Problem: at which biaxial strain in the (0001) plane does the density of Zr2HfNb2N5 (R3m) reach 8.933 g/cm³, to within 0.010 g/cm³? This is answered by calculations with MACE-MPA-0 in MACE. The available settings are -1.6, -0.8, 0, +0.8 and +1.6 %. Runs cannot be performed anywhere else.

At 0 % the result is 8.814 g/cm³. So far the result is too low, and stretching a crystal usually lowers its density. This points to -0.8 %, where we obtain 8.875 g/cm³. A straight line through the two latest results meets the target near -1.56 %, so the next run is at -1.6 %: 8.934 g/cm³. That is close enough to the target, so we stop here.